Search among crystals that contain boron for a target density

It is to be determined which of 13 crystals that contain boron reaches a density of 16.145 g/cm³, with a tolerance of 0.400 g/cm³. The calculations are run one candidate at a time in VASP, with r2SCAN.

The table below gives the known mean atomic mass of every candidate.

```
candidate    structure  mean atomic mass (u)
W2B               Pbcn                 126.2
InBP2            P-4m2                  46.9
B3SbN4           P-43m                  26.3
Sc3BN4          P2_1/m                  25.2
B7P2N5           I-4m2                  14.8
ScAlBN3          P-3m1                  20.8
TiBO3             R-3c                  21.3
WB2               R-3m                  68.5
LaYRu6B4        P6/mmm                  73.1
GaCdB4            Pmmm                  37.6
B3P2N             Imm2                  18.1
Sc3InB           Pm-3m                  52.1
RbZn2BBr2O3        R32                  48.3
```

Previous calculations on crystals that contain boron mostly show a higher density for those with a higher mean atomic mass. The search was guided accordingly.

For TiBO3, the first candidate, a density of 3.777 g/cm³ is calculated. Too low a value is found, so the search moves to a higher mean atomic mass. For W2B, with 126.2 u, 16.037 g/cm³ is obtained. This crystal is therefore the one that was sought, and the search ends after two runs.